One candidate at a time, the band gap of 10 crystals that contain gallium is calculated with rSCAN in GPAW until one comes to 1.2 eV, within 0.1 eV. Before these calculations, all structures were relaxed with HSE06. The following table gives the known mean atomic mass of every candidate.

| candidate | mean atomic mass (u) |
|---|---|
| GaSb (zinc blende) | 96 |
| GaN (zinc blende) | 42 |
| Al5Ga3P4N4 (P1) | 33 |
| GaB3N4 (P-43m) | 20 |
| Ga2PN (Cm) | 46 |
| GaAsO3 (R3m) | 39 |
| Ga3BN4 (P-43m) | 35 |
| Ga2CdSiAs4 (I-42m) | 72 |
| GaInCdSiAs4 (I-4) | 78 |
| AlGa2Ag3S6 (P31c) | 57 |

For crystals that contain gallium, previous results link a higher mean atomic mass to a smaller band gap in most cases, which informs the next choice. Starting with Ga2PN gives a band gap of 0.6 eV. Since the value is below the target, a candidate with a lower mean atomic mass follows: Ga3BN4, at 35 u. Result: 3.1 eV. Linear estimate: mean atomic mass about 43 u. Nearest remaining candidate: GaN, at 42 u. Result: 2.3 eV. After three runs, no match was found. The results so far and the rule that guided the search place the wanted mean atomic mass between 42 u and 46 u, and no untried candidate falls in that range. The closest result was that of Ga2PN, at 0.6 eV.